Among 10 crystals that contain nickel, one with a volume per atom of 13.723 Å³, to within 0.300 Å³, is sought. Each candidate is calculated in turn with PBEsol in VASP. Known values of the mean atomic mass for all candidates are given below.

| candidate | structure | mean atomic mass (u) |
|---|---|---|
| NiCu2Ru | P4/mmm | 72 |
| CdNi3N | Pm-3m | 60 |
| La2InNi2 | P4/mbm | 102 |
| Ni3PdPt4Si8 | Pm | 80 |
| Hf2NiPtGe2 | P-4m2 | 126 |
| LaNiBN | P4/nmm | 56 |
| In2Ni3Ag | I4mm | 86 |
| Sc4NiPd3Sb4 | P-43m | 87 |
| HfNiSi2Ge2 | C2 | 73 |
| Ni3AuSn4 | Pmma | 106 |

Earlier results for crystals that contain nickel show that those with a higher mean atomic mass mostly have a larger volume per atom. This trend guided the choice of candidates.

The search starts with Sc4NiPd3Sb4, which gives 20.190 Å³. The result exceeds the target. LaNiBN, whose mean atomic mass is lower at 56 u, follows and gives 12.637 Å³. A straight line through the last two results puts the target at a mean atomic mass of about 60 u. CdNi3N comes nearest among those left, at 60 u, and gives 10.992 Å³. Contrary to the rule, CdNi3N leads away from the target. The mean atomic mass alone does not decide the outcome, and the search continues. Since the value is below the target, Ni3PdPt4Si8 is chosen for its higher mean atomic mass of 80 u. Its result is 13.737 Å³. This crystal satisfies the target, and no further candidates are needed.